### Screening crystals that contain bismuth by longitudinal speed of sound

Using PBE in VASP, candidates among 9 crystals that contain bismuth are calculated one by one until one has a longitudinal speed of sound within 0.1 km/s of 4.3 km/s.

Earlier calculations give the following values of volume per atom for the candidates.

```
candidate,volume per atom (Å³)
KBiS2 (R-3m),27.9
GaBi (P4/mmm),26.7
SnPbBi2O6 (R-3),17.1
LiBiTe2 (R-3m),30.0
Al4BiSb3 (P-4m2),31.0
YPdBi (half-Heusler),25.4
TiBiO3 (cubic perovskite),12.5
K2BiSbO6 (R3),17.0
NaLi6BiO6 (R-3m),10.8
```

Guide for the choice: in earlier results for crystals that contain bismuth, the longitudinal speed of sound is mostly lower where the volume per atom is larger. The search begins with SnPbBi2O6, which gives 3.5 km/s. To bring the value up, NaLi6BiO6 is taken next, since its volume per atom is smaller (10.8 Å³). The result is 5.4 km/s. By a linear estimate from the last two results, the target lies at a volume per atom near 14.4 Å³. Closest among the rest is TiBiO3, at 12.5 Å³, which gives 5.4 km/s. Since the value is too high, the search moves to a larger volume per atom. The choice is K2BiSbO6 (17.0 Å³), which gives 4.3 km/s. Here the crystal meets the target of 4.3 km/s, and no further candidates need checking.